## Selecting among films with (010) faces by ionisation energy

Which of 10 films with (010) faces reaches an ionisation energy of 6.12 eV, to within 0.09 eV? Candidates are calculated in turn with PBEsol in SIESTA. The crystal structures had been relaxed beforehand with PBE.

The following table collects the band gap of each candidate from earlier calculations.

\begin{tabular}{lrrr}
\hline
candidate & crystal structure & film & band gap (eV) \\
\hline
Ga2S3(010) & Cc & 9.8 Å & 1.8 \\
AlGa5P6(010) & Cm & 11.7 Å & 1.1 \\
Ge2SiN4(010) & P2\_1/m & 6.1 Å & 1.3 \\
Mg3CdO4(010) & C2/m & 7.7 Å & 0.8 \\
Ta2O5(010) & Pmmn & 19.7 Å & 0.9 \\
YSc2AlN4(010) & C2/m & 8.0 Å & 0.9 \\
Ba2LaTaO6(010) & C2/m & 12.3 Å & 2.8 \\
TiO2(010) & Pbca & 9.3 Å & 2.6 \\
Sc2GaN3(010) & Immm & 9.0 Å & 0.9 \\
Si2N2O(010) & Cmc2\_1 & 5.5 Å & 2.6 \\
\hline
\end{tabular}

Earlier results show a trend among films with (010) faces: the band gap and the ionisation energy mostly rise together, so a larger band gap points to a higher ionisation energy. The candidates are chosen accordingly.

The first candidate is AlGa5P6(010), with an ionisation energy of 5.27 eV.

Since the result falls short of the target, the next choice is Ga2S3(010), whose band gap of 1.8 eV is larger. It yields 6.09 eV.

This crystal meets the target of 6.12 eV, so the search ends after two runs.